Among 10 crystals that contain oxygen, we look for a band gap of 7.11 eV, within 0.20 eV, and run GLLB-SC in GPAW on one candidate at a time. A relaxation with PBEsol precedes these calculations and fixes the structures. We start from the mean atomic mass, which the table gives for each candidate.

```
candidate        mean atomic mass (u)
MgSnB2O6 (R-3)                   26.1
HfTiO4 (I-4m2)                   48.4
Al2O3 (R-3)                      20.4
ScAlO3 (R32)                     24.0
ZrO2 (P4_2/nmc)                  41.1
Cd2SnO4 (Pbam)                   58.2
SnPbO3 (P4mm)                    74.8
WO3 (P4/ncc)                     58.0
CaO (rock salt)                  28.0
ScAl2GaO6 (R3)                   26.5
```

Among crystals that contain oxygen, a higher mean atomic mass mostly goes with a smaller band gap, according to earlier results. The search uses this to pick the next candidate.

We begin with ScAl2GaO6, which gives 7.74 eV. Since the value lies above the target, we choose a higher mean atomic mass and calculate ZrO2 (41.1 u), which gives 7.20 eV. This crystal meets 7.11 eV, and the search concludes.